Target: a lattice parameter b of 7.193 Å for CdS (wurtzite), within 0.003 Å, reached by adjusting the share of Cd replaced by Hg. Method: PBEsol, in VASP. We can perform runs at 0, 25, 50, 75 and 100 %, but at no other settings.

The first run, at 50 %, gives 7.170 Å. The value is too low so far. To learn how it responds, the next run is at 100 %, giving 7.214 Å.

The last two runs, joined by a straight line, point to roughly 76 %. The closest setting that can be used is 75 %, and it yields 7.193 Å. The result lies close enough to the target of 7.193 Å, and the search stops after three runs.

For reference, every run from the steps above is collected here in the order it was made.

| share replaced (%) | b (Å) |
|---|---|
| 50 | 7.170 |
| 100 | 7.214 |
| 75 | 7.193 |